We look for the biaxial strain in the (001) plane that gives MgO (rock salt) a volume per atom of 9.24 Å³, to within 0.02 Å³, using r2SCAN in GPAW 26.7.0. We can run the calculations only at -1.6, -0.8, 0, +0.8 and +1.6 %.

The run at +1.6 % gives 9.54 Å³. The current value is too high. Because stretching a crystal usually gives it more volume, the search continues with +0.8 % and gets 9.44 Å³. A straight line through the last two runs reaches the target at about -0.80 %. The nearest available setting is -0.8 %, and it gives 9.23 Å³. This is within the tolerance, so the search stops here.

The following table collects the runs above in chronological order.

<table>
<tr><th>strain (%)</th><th>volume per atom (Å³)</th></tr>
<tr><td>1.6</td><td>9.54</td></tr>
<tr><td>0.8</td><td>9.44</td></tr>
<tr><td>-0.8</td><td>9.23</td></tr>
</table>